Calculations with LDA in SIESTA 5.4.2 search 10 crystals that contain zirconium for a minimum direct gap of 0.63 eV, within 0.05 eV. One candidate is calculated at a time.

The following table shows the volume per atom for each candidate, taken from earlier calculations.

| candidate | volume per atom (Å³) |
|---|---|
| ZrPbN2 (R-3m) | 14.339 |
| ZrCoBi (half-Heusler) | 18.947 |
| ZrO2 (I4_1/amd) | 13.979 |
| Zr3HfSe8 (P-43m) | 22.962 |
| ZrHfS4 (P2/m) | 20.759 |
| ZrHfSe2S2 (P3m1) | 22.169 |
| Zr2AuIrSn2 (R3m) | 21.168 |
| ZrHfS4 (P2_1/m) | 18.861 |
| ZrHfS4 (P4/nbm) | 19.523 |
| ZrHf3Se3S5 (Pm) | 21.455 |

Earlier results for crystals that contain zirconium suggest a rule. A larger volume per atom mostly comes with a smaller minimum direct gap. Candidates were chosen with this in mind.

The search begins with ZrHf3Se3S5, which gives 0.28 eV.

The value is too low. The search moves to a smaller volume per atom. ZrHfS4 (P2/m), with 20.759 Å³, gives 0.64 eV.

The crystal meets the condition. The search took two runs.